We search 15 crystals of four elements for one with a maximum zone-centre phonon frequency without LO shift of 419.00 cm⁻¹, within 30.00 cm⁻¹. Each candidate is calculated separately with PET-OMat-S in UPET 0.3.1. Earlier calculations provide the following values of volume per atom for the candidates.

```
candidate            volume per atom (Å³)
Mg2Cd3SeS4 (Imm2)                    20.3
GaPb2BiO6 (P4/mmm)                   14.1
TaAl2SbO8 (Cm)                       12.1
Ba2NbAlSe6 (P4/mmm)                  27.0
Co2Ni2Si7Sn (Fmm2)                   13.9
Al2Ga3Sb2N3 (R3m)                    17.3
Ta4Fe2IrOs (R-3m)                    15.6
Zr2TiMoSi8 (P2)                      15.2
AlHgSbSe (R3m)                       30.4
ZrHfMo2Si4 (Pmm2)                    16.4
Ta2NbCN2 (Pm)                        11.8
TiRuCN (P3m1)                        10.2
Y2Al5GaN8 (P4/mmm)                   10.6
CoPt2RuSi4 (Pm)                      14.1
InAuTeSe (R3m)                       32.1
```

Among crystals of four elements, volume per atom and maximum zone-centre phonon frequency without LO shift mostly move in opposite directions: a larger volume per atom tends to mean a lower maximum zone-centre phonon frequency without LO shift. This guides our choice.

For ZrHfMo2Si4, the first candidate, the maximum zone-centre phonon frequency without LO shift is 378.72 cm⁻¹. Below target. Zr2TiMoSi8 has a smaller volume per atom, 15.2 Å³, and gives 400.73 cm⁻¹. The result meets the target of 419.00 cm⁻¹, so this is our crystal.